Our aim is a lattice parameter a of 3.150 Å for GeSiC2 (P-6m2), within 0.002 Å, by choosing the pressure. We find the right setting through PBE+D3(BJ) calculations done with Quantum ESPRESSO. Only the following settings can be computed: 0, 2, 4 and 8 GPa.

At 0 GPa, the first calculation yields 3.160 Å. We know that pressure usually shortens the lattice parameters. With the current value too high, this points to 2 GPa as the next setting, and the run there gives 3.150 Å. The result is within the tolerance of the target value, so no further runs are needed. In total the search took two runs.